**Finding the biaxial strain in the (001) plane at which CeO2 (fluorite) reaches a target in-plane stress**

The goal is an in-plane stress of 5.659 GPa for CeO2 (fluorite), within 0.600 GPa, by adjusting the biaxial strain in the (001) plane. The runs below were done with PBEsol in VASP 6.6.1. The set of settings is fixed at -1.5, -0.75, +0.75 and +1.5 %, and runs outside that set are not possible.

The first run, at +0.75 %, gives 2.936 GPa. The value so far is too low. Since more stretching needs more tensile stress, the next setting to try is +1.5 %, which gives 5.751 GPa. This result is close enough to 5.659 GPa, and the search ends after two runs. For reference, interpolation between the runs puts exactly 5.659 GPa at about +1.475 %.